For Fe (diamond), which volume per atom gives a pressure of 1 GPa? Within 2 GPa is close enough. Calculations with RPBE in the unnamed plane-wave code will tell. We can only run the calculations at 13.074, 13.668, 14.262, 14.857, 15.451 and 16.64 Å³.

A first calculation at 13.074 Å³ gives 24 GPa.

So far the value is too high. Since a smaller volume means a higher pressure, the search moves to 13.668 Å³. The result is 14 GPa.

A straight line through the last two runs reaches the target at about 14.44 Å³. The nearest setting available is 14.262 Å³. It gives 6 GPa.

Fit a straight line to the last two points. It meets the target at about 14.63 Å³. So the next run is at 14.857 Å³, the nearest setting, and gives 0 GPa.

The target is met, so the search finishes.

Here are all the runs from this section, listed in the order they were made.

| volume per atom (Å³) | pressure (GPa) |
|---|---|
| 13.074 | 24 |
| 13.668 | 14 |
| 14.262 | 6 |
| 14.857 | 0 |